Among 13 crystals of space group C2/m, we search for one with a longitudinal speed of sound of 3.637 km/s, within 0.200 km/s, calculating each candidate in turn with SevenNet-l3i5 in SevenNet 0.13.0.

Earlier calculations already give the mean nearest-neighbour distance of each candidate, listed below.

```
candidate   mean nearest-neighbour distance (Å)
Sr2AgAuO4                                  2.19
ZnSiO3                                     1.78
Bi4PIO4                                    2.43
Ta2Nb2CrN5                                 2.10
ZrTi2VN4                                   2.08
CuIr                                       2.48
CoAu2Rh                                    2.70
Sr2TaRuO6                                  2.12
Pb7Se2S5                                   3.01
Li2Al3AgO6                                 2.00
Sc2Al2InN5                                 2.10
Hf2NbVN4                                   2.16
PdPtTe4                                    2.72
```

The search draws on a trend in earlier results for crystals of space group C2/m. Those with a larger mean nearest-neighbour distance mostly show a lower longitudinal speed of sound.

First up is Li2Al3AgO6, yielding 6.433 km/s.

Too high. We turn to CuIr, whose mean nearest-neighbour distance is larger at 2.48 Å, and obtain 4.012 km/s.

To bring the value down, we try CoAu2Rh, with a mean nearest-neighbour distance of 2.70 Å, which is larger. It returns 3.988 km/s.

That is too high, so we pick a crystal with a larger mean nearest-neighbour distance: PdPtTe4, with 2.72 Å. It gives 2.821 km/s.

For a crystal that meets the target of 3.637 km/s, the results and the search rule call for a mean nearest-neighbour distance from 2.70 Å to 2.72 Å. That is where the search stops, because no untried candidate falls in the range. The closest value so far, 3.988 km/s, belongs to CoAu2Rh.